# Matching a wanted band gap within crystals that contain indium

Among 11 crystals that contain indium, I looked for one with a band gap of 1.00 eV, within 0.09 eV. I calculated the band gap with mBJ in VASP, one candidate at a time. The geometries were relaxed with r2SCAN in a separate step before I ran these calculations.

I already had the mean atomic mass of each candidate. The list follows.

```
candidate    structure  mean atomic mass (u)
ZnAlInTe2S2         C2                 75.21
AlInO3             R-3                 37.96
GaIn3Te2Se2       F222                103.42
ScZnInO4           R3m                 41.31
Sc2AlIn2N5         R3m                 41.66
InAlSb2            R3m                 96.33
Ga2InAs3          Imm2                 79.84
GaIn2P3           Imm2                 65.38
Li2AlInTe4         I-4                 83.26
YScIn2N4            Cm                 52.44
Sc3AlInN5         Cmcm                 34.67
```

Among crystals that contain indium, the earlier calculations mostly pair a higher mean atomic mass with a smaller band gap. I applied this rule only to crystals that contain indium when choosing the next candidate.

I started with GaIn2P3, whose band gap came out as 1.82 eV. That is too high, so I moved to a crystal with a higher mean atomic mass: Li2AlInTe4, at 83.26 u. It gave 2.36 eV. Here Li2AlInTe4 went the wrong way, contrary to the rule of thumb. Clearly more than the mean atomic mass matters, and I went on from there. Since the result was too high, the next candidate needed a higher mean atomic mass. I chose GaIn3Te2Se2, with 103.42 u, and got 0.31 eV. A straight line through the last two results puts the target at a mean atomic mass of about 96.63 u. Of the candidates left, InAlSb2 comes nearest with 96.33 u, and it gave 1.00 eV. Since this result is within the tolerance, I stopped here. This is the crystal the search was for.